The share of Ni replaced by Cu needed for a target lattice parameter c in SrNi2As2 (I4/mmm)

For SrNi2As2 (I4/mmm) we search for the share of Ni replaced by Cu that gives a lattice parameter c of 10.779 Å within 0.020 Å. Each run is a PBE calculation in VASP. Only 0, 25, 50, 75 and 100 % are available as settings for a run.

At 0 % the result is 10.576 Å.

With the first run at an end of the range and its value too low, there is just one side left to search. Next in line is 50 %, giving 10.655 Å.

The value moved toward the target but did not reach it, so we push on to 75 %. The result is 10.792 Å.

The result lies within the tolerance, and we stop the search at this point.

By interpolation between the runs, 10.779 Å exactly corresponds to about 72.6 %.